The Fermi velocity of NiSi (Pmmn) is to reach 5.702 ×10⁵ m/s, within 0.008 ×10⁵ m/s, by choice of the biaxial strain in the (001) plane. Runs use PW91 in SIESTA. No settings other than 0, +1.2, +2.4 and +3.6 % are available for runs.

First run at 0 %: 5.726 ×10⁵ m/s. The result of the first run, made at an end of the range, is too high. Only settings on one side are left, and +1.2 % comes next, giving 5.688 ×10⁵ m/s. No available setting gives 5.702 ×10⁵ m/s within the tolerance. It falls between the results for 0 % and +1.2 %, and the closer of these is +1.2 %, with 5.688 ×10⁵ m/s. Linear interpolation suggests about +0.8 %.